We look for a crystal among 12 crystals of space group Cmcm with a volume per atom of 14.56 Å³, to within 0.40 Å³. Each candidate is calculated separately, using PBE+U in VASP. The table below lists the mean atomic mass of each candidate, which is already known.

\begin{tabular}{lr}
\hline
candidate & mean atomic mass (u) \\
\hline
LiMn2O2F3 & 26 \\
NiSnSbF7 & 43 \\
CsGd2Ag3Se5 & 106 \\
MnGaF5 & 31 \\
Zr2FeO5 & 40 \\
CsHfMnF7 & 50 \\
Gd2Ni4Si5 & 63 \\
Eu3GaCo3 & 100 \\
Gd3MnSi2B5 & 58 \\
VMnTlF7 & 44 \\
Mn2CdO5 & 38 \\
La3VPbO8 & 62 \\
\hline
\end{tabular}

To choose the next candidate, the workflow relies on earlier results for crystals of space group Cmcm: in these, a higher mean atomic mass mostly comes with a larger volume per atom.

1. The first candidate is CsGd2Ag3Se5, and its volume per atom comes out as 27.45 Å³.
2. The target lies below this result, so the search continues with MnGaF5, which has a lower mean atomic mass of 31 u. It yields 13.64 Å³.
3. Fitting a straight line to the last two results places the target at a mean atomic mass of about 36 u. Mn2CdO5, at 38 u, is the closest of those left, and its result is 12.40 Å³.
4. Here the rule of thumb fails: the result for Mn2CdO5 lies further from the target. The mean atomic mass is only part of the picture, and the search continues. Since the value is too low, we pick CsHfMnF7, whose mean atomic mass is higher at 50 u. The calculation gives 16.26 Å³.
5. From a straight line through the last two points, the target should lie near a mean atomic mass of 45 u. Among the remaining candidates, VMnTlF7 (44 u) is closest, and it yields 14.50 Å³.

This is the crystal the search was looking for.